This brief looks among 13 crystals of space group C2/m that contain nitrogen for one with a minimum direct gap of 1.514 eV, with a tolerance of 0.100 eV. Runs use PBEsol in Quantum ESPRESSO, one candidate at a time. Each candidate's mean atomic mass is known in advance. The table gives it.

```
candidate   mean atomic mass (u)
GaInN2                      53.1
Sc2AlIn2N5                  41.7
YAlIn2N4                    50.2
Sr2CN2Cl2                   40.9
Y3ScGa2N6                   44.6
Al6GaInN8                   28.7
ScAl2In3N6                  44.0
YInN2                       57.9
Sc2GaN3                     33.6
LiN3                        12.2
ScGa2In3N6                  51.1
Y2Sc2InN5                   45.3
Y2ScAlN4                    38.2
```

Guide for the choice: in earlier results for crystals of space group C2/m that contain nitrogen, crystals with a higher mean atomic mass have mostly had a smaller minimum direct gap.

1. The first candidate is Y2Sc2InN5, and its minimum direct gap comes out as 1.214 eV.
2. Below the target, so the next candidate should have a lower mean atomic mass. Sc2AlIn2N5, at 41.7 u, gives 1.584 eV.

Sc2AlIn2N5 gives 1.584 eV, close enough to 1.514 eV. That took two runs in all.